PBEsol calculations in VASP are used to find the pressure at which the density of Mg5PbSe3S3 (Cm) equals 4.320 g/cm³ to within 0.040 g/cm³. Runs are available at 0, 2, 4 and 8 GPa and at no other settings.

The search opens with a run at 4 GPa, which gives 3.825 g/cm³. The value obtained so far is too low. Since pressure raises the density, the next run uses 8 GPa, which gives 4.297 g/cm³. With this result inside the tolerance, we stop after two runs.